## Finding the pressure for a target lattice parameter a in Sr2Zr2Se5O (Amm2)

At which pressure does the lattice parameter a of Sr2Zr2Se5O (Amm2) come to 6.22 Å, within 0.01 Å? This is answered with calculations in VASP, using PBE. We can run calculations at the following settings only: 0, 1.5, 3 and 4.5 GPa.

The search starts at 0 GPa. The result is 6.27 Å.
The current value is too high. From physics, pressure usually shortens the lattice parameters. The search therefore moves to 1.5 GPa. This run gives 6.22 Å.
The result falls inside the tolerance. The search is complete.